At which strain along [100] under uniaxial stress does the minimum optical phonon frequency of MgZnO2 (Pmc2_1) reach 97.25 cm⁻¹, within 0.40 cm⁻¹? We answer this with rigid-ion Morse calculations in LAMMPS 22 Jul 2025. Keep in mind that runs can be done at -1.6, -0.8, 0, +0.8 and +1.6 % and nowhere in between.

The first run, at -0.8 %, gives 94.01 cm⁻¹. We are too low, and a single run says nothing about the direction. So we also run at -1.6 %, which gives 91.56 cm⁻¹. A straight line through the last two runs reaches the target at about +0.26 %. The nearest available setting is 0 %, which gives 96.32 cm⁻¹. Closer, but not there yet, so the next run goes on to +0.8 %: 98.56 cm⁻¹. No setting hits the target. The neighbours 0 % and +0.8 % give results on either side of 97.25 cm⁻¹, but neither is within the tolerance. The closer one is 0 %, with 96.32 cm⁻¹. A straight line between the two reaches 97.25 cm⁻¹ at about +0.33 %.